### Density of states near the Fermi level across films with (110) faces that contain nitrogen and the search for a target value

Among 12 films with (110) faces that contain nitrogen, I looked for one with a density of states near the Fermi level of 0.35 states/eV per atom to within 0.02 states/eV per atom. The calculations were done with PBEsol in Quantum ESPRESSO 7.5, one candidate at a time.

Here is the mean nearest-neighbour distance of each candidate, as known from earlier calculations:

```
candidate,crystal structure,film,mean nearest-neighbour distance (Å)
TiMoN(110),Imma,5.9 Å,1.9625
ZrHfN2(110),P4/mmm,11.3 Å,2.2176
ZrTiN2(110),P4/mmm,4.4 Å,2.1074
V2N(110),I4_1/amd,7.0 Å,1.8999
ZrN(110),rock salt,9.7 Å,2.2000
Ti2CN(110),P4/mmm,4.2 Å,2.0561
YSc2N3(110),I4/mmm,9.3 Å,2.2052
ZrTaCN(110),P4/mmm,9.0 Å,2.1545
TiVN2(110),P4/mmm,8.3 Å,2.0143
TiN(110),rock salt,5.9 Å,1.9971
HfTiNbN3(110),I4mm,8.7 Å,2.1049
TiNbCN(110),P4/mmm,6.5 Å,2.1015
```

Among films with (110) faces that contain nitrogen, a larger mean nearest-neighbour distance has mostly gone with a lower density of states near the Fermi level in earlier results. That helped decide which candidate to try. The first calculation, for TiNbCN(110), gave 0.40 states/eV per atom. That is too high, so the next candidate has a larger mean nearest-neighbour distance: ZrTiN2(110), with 2.1074 Å. It gave 0.52 states/eV per atom. The result for ZrTiN2(110) did not follow the rule of thumb and moved away from the target. The mean nearest-neighbour distance is clearly not the only thing that matters, so I kept going. Since the result is above the target, I moved to a larger mean nearest-neighbour distance and took ZrN(110) (2.2000 Å), which gave 0.35 states/eV per atom. With 0.35 states/eV per atom, ZrN(110) meets the target of 0.35 states/eV per atom. In all, this took three runs.